# LiTiSnBiO6 (R3): matching a target minimum direct gap by adjusting the strain along [11-20] under uniaxial stress

Using the unnamed code with HSEsol, we search for the strain along [11-20] under uniaxial stress at which LiTiSnBiO6 (R3) has a minimum direct gap of 3.68 eV, to within 0.01 eV. We took structures that had already been relaxed with r2SCAN. Runs can be done at 0, +0.75, +1.5 and +2.25 %, but not at any setting in between or beyond.

The search begins at 0 %, with a result of 3.55 eV. The first run used the setting at one end of the range, and its value came out too low. That leaves only settings on one side, so the next run uses +0.75 %. It gives 3.61 eV.

From a straight line through the two latest results, the target should be reached at about +1.63 %. Running at +1.5 %, the nearest option, gives 3.68 eV. This lies within the tolerance, and we stop here after three runs.